Task: find which of 10 sheets that contain sulfur had an electron affinity of 4.61 eV, within 0.04 eV. The electron affinity was calculated with MS2 in GPAW, one candidate at a time. Before these runs, the structures had been relaxed using PBE+D3(BJ). Earlier calculations had given the band gap for every candidate. These values are listed below.

```
candidate                          form  band gap (eV)
Sb2S3                          2 layers            0.6
HfS2                           2 layers            1.4
HfSeS                          4 layers            0.6
Al2SeS                         3 layers            1.9
PtS2                       single layer            2.1
InS        turned 180°, S over a hollow            1.7
WMoS4                      single layer            1.8
GaInSeS                        3 layers            1.3
SnS2              turned 180°, S over S            1.9
GaSBr                          2 layers            1.8
```

The next candidate was chosen using earlier results for sheets that contain sulfur, in which a larger band gap mostly came with a smaller electron affinity.

A first calculation on Al2SeS gave an electron affinity of 4.09 eV.

The last result was below the target. Next was GaInSeS, chosen for its smaller band gap of 1.3 eV, and it gave 4.58 eV.

Its result lay within the tolerance, so this was the crystal looked for. The search ended after two runs.